Here the biaxial strain in the (0001) plane serves as the setting to be tuned. The goal is a volume per atom of 33.42 Å³ for K2BrCl (R-3m), within 0.03 Å³, as calculated with PBEsol in VASP. The calculations are available only at the following settings: 0, +0.75, +1.5 and +2.25 %.

The first run, at +0.75 %, gives 33.00 Å³.

It is known that stretching a crystal usually gives it more volume. With the current value too low, this fixes the side on which the next setting lies. The run at +1.5 % gave 33.22 Å³.

Drawing a straight line through the last two points places the target near +2.18 %. At +2.25 %, the nearest setting, the result is 33.43 Å³.

This result lies within the tolerance, so the search ends here.

The complete set of runs is given below in the order of execution.

| strain (%) | volume per atom (Å³) |
|---|---|
| 0.75 | 33.00 |
| 1.5 | 33.22 |
| 2.25 | 33.43 |